For NaBr (rock salt), the share of Na replaced by Li is varied until the band gap equals 4.247 eV within 0.040 eV. Each run is a PBEsol calculation in Quantum ESPRESSO. The accessible settings are limited to 0, 25, 50, 75 and 100 %.

The search starts at 75 %, which gives 4.611 eV.

Too high. To establish the direction, the next run is at 50 %, which gives 4.359 eV.

The result moved toward the target but did not reach it, so the search continues to 25 %, which gives 4.182 eV.

The results for the adjacent settings 25 % and 50 % enclose 4.247 eV, yet each lies outside the tolerance. The closest result belongs to 25 % and amounts to 4.182 eV. Joining the two results by a straight line gives an estimate of about 34 % for the target.

For reference, the runs described above are tabulated here in chronological order.

| share replaced (%) | band gap (eV) |
|---|---|
| 75 | 4.611 |
| 50 | 4.359 |
| 25 | 4.182 |